To identify a crystal with a minimum direct gap of 0.591 eV (tolerance 0.070 eV) among 13 crystals of space group P3m1 that contain sulfur, optB86b-vdW calculations were run in VASP for one candidate at a time. All crystal structures had been relaxed with PBE+D3(BJ) before these calculations.

For all candidates, the mean atomic mass had been determined previously. The values are listed below.

```
candidate    mean atomic mass (u)
Al4Te2SeS                   59.27
HfSnSeS3                    78.73
Ga8Se7S                     71.42
In8Se7S                     93.96
W2SeS3                      90.47
LiScS2                      29.00
Al8Se7S                     50.04
Ga4Te2SeS                   80.64
W4Se5S3                    102.20
Ga4Se3S                     68.48
ZrSnSeS3                    64.18
Ga4In4Se5S3                 76.83
Al4Se3S                     47.11
```

Earlier results for crystals of space group P3m1 that contain sulfur had shown a tendency for those with a higher mean atomic mass to have a smaller minimum direct gap, and the search made use of this.

Starting with ZrSnSeS3, we obtained 1.077 eV. The result was too high, so a crystal with a higher mean atomic mass was chosen next: Ga4Te2SeS, with a mean atomic mass of 80.64 u. It gave 0.474 eV. According to a linear estimate, the target corresponded to a mean atomic mass of about 77.45 u. The next candidate was Ga4In4Se5S3 (76.83 u), which gave 0.548 eV. With this result, the crystal that was looked for had been found.